At which strain along [001] under uniaxial stress does WMo (Cmmm) have a minimum optical phonon frequency of 132.59 cm⁻¹? Tolerance 0.60 cm⁻¹. Runs use PBE in the unnamed plane-wave code. We can compute at -1.6, -0.8, 0, +0.8 and +1.6 % and at no other settings.

Initial setting 0 %. Got 137.85 cm⁻¹. Value too high so far. Direction unknown, so tried +1.6 %. Got 132.31 cm⁻¹. The result is within the tolerance. The search is finished after two runs.